# Locating a target strain normal to the plane for YB2 (P6/mmm) by scanning the biaxial strain in the (10-10) plane

For YB2 (P6/mmm), the biaxial strain in the (10-10) plane giving a strain normal to the plane of 0.274 % within 0.050 % is sought through PBEsol calculations in GPAW 26.7.0. We considered exclusively the values -1.5, -0.75, +0.75 and +1.5 %.

Initially, at -1.5 %, the value is 0.563 %. The value so far is too high. Since a crystal that is stretched in a plane usually gets thinner across it, the next run uses +0.75 % and gives -0.259 %. Following a straight line through the latest pair of runs points to roughly -0.71 %. The calculation at -0.75 % returns 0.272 %. The result agrees with the target of 0.274 % within the tolerance, and the search is complete.